The task is to find, among 8 crystals that contain nickel, a crystal whose maximum zone-centre phonon frequency without LO shift is 246.90 cm⁻¹ within 9.00 cm⁻¹. We use r2SCAN in VASP 6.6.1 and calculate one candidate after the other.

The table below lists the mean atomic mass of each candidate, which is already known.

```
candidate,mean atomic mass (u)
NiRuSi (half-Heusler),63
GaNi3 (Cu3Au type),61
FeNi2Si (Heusler),50
NiMo (P4/mmm),77
NiP2 (C2/c),40
Al2Ni (antifluorite),38
MnNiSb (half-Heusler),78
Ni4N (Pm-3m),50
```

We pick candidates with one trend in mind. In earlier results for crystals that contain nickel, a higher mean atomic mass mostly came with a lower maximum zone-centre phonon frequency without LO shift.

First we calculate NiP2 and obtain 469.78 cm⁻¹. We need a lower result, which points to a higher mean atomic mass. NiRuSi, with 63 u, gives 289.82 cm⁻¹. The value is too high, so we choose NiMo, which has a higher mean atomic mass of 77 u. The calculation gives 243.60 cm⁻¹. The result is within the tolerance, and this crystal is the one the search was after.